Search among 12 crystals of the WC type for an elastic constant C33 of 357.1 GPa within 20.0 GPa, calculating one candidate at a time with PBEsol in the unnamed plane-wave code. Formation energy for each candidate, from earlier calculations:

```
candidate	formation energy (eV/atom)
WC	-0.2491
WN	-0.2787
CoCu	0.1563
NbC	-0.2059
WP	-0.4991
TaN	-1.3333
NbN	-1.3310
CuRh	0.1137
MoC	-0.2274
TaP	-1.0275
CoRh	0.0683
CuAg	0.1378
```

Earlier results for crystals of the WC type show that those with a higher formation energy mostly have a lower elastic constant C33. This guides the choice.

The first candidate, MoC, gives 901.5 GPa. This is too high, so a crystal with a higher formation energy is taken next: CoCu, whose formation energy is 0.1563 eV/atom. It gives 332.1 GPa. By a straight line through the last two points, the target lies near 0.1395 eV/atom in formation energy. CuAg (0.1378 eV/atom) is nearest and gives 225.1 GPa. Contrary to the guide, CuAg is further off. Formation energy alone does not set the result. Continuing. Since that is too low, we pick a crystal with a lower formation energy, namely NbC at -0.2059 eV/atom. It gives 719.6 GPa. The last two results, joined by a straight line, reach the target at a formation energy of approximately 0.0461 eV/atom. The next candidate is therefore CoRh (0.0683 eV/atom), giving 444.2 GPa. Linear estimate from the last two results: formation energy about 0.1550 eV/atom. Closest remaining is CuRh, at 0.1137 eV/atom, giving 363.1 GPa. That meets the target. The search ends with this crystal after six runs.